Reaching a set volume per atom in GeSiC2 (P-6m2) by changing the strain along [1-100] under uniaxial stress

The question is at which strain along [1-100] under uniaxial stress the volume per atom of GeSiC2 (P-6m2) reaches 14.37 Å³, within 0.02 Å³. We answer it with PBE+D3(BJ) calculations in VASP. Any run has to use one of -3, -2, -1 and 0 %. Settings in between are not available.

Starting from 0 %, we obtain 14.47 Å³. The value so far is too high. Since stretching a crystal usually gives it more volume, the next setting to try is -2 %, and it gives 14.26 Å³. The linear estimate from the last two runs is about -1.0 %. The nearest setting we can use is -1 %: 14.37 Å³. The result matches 14.37 Å³ within the tolerance, which ends the search after three runs.